# Na2Te (antifluorite): adjusting thickness of a film with (111) faces to reach a chosen minimum direct gap

Goal: find the thickness of a film with (111) faces at which the minimum direct gap of Na2Te (antifluorite) reaches 2.09 eV, within 0.01 eV. We run LDA calculations in Quantum ESPRESSO. The setup allows runs at 4.1, 8.2, 12.3 and 16.4 Å and at no other settings.

Starting point 12.3 Å. Result: 2.12 eV.
Above target, direction unknown. Second run at 16.4 Å: 2.10 eV.
That lies close enough to 2.09 eV, and the search ends after two runs.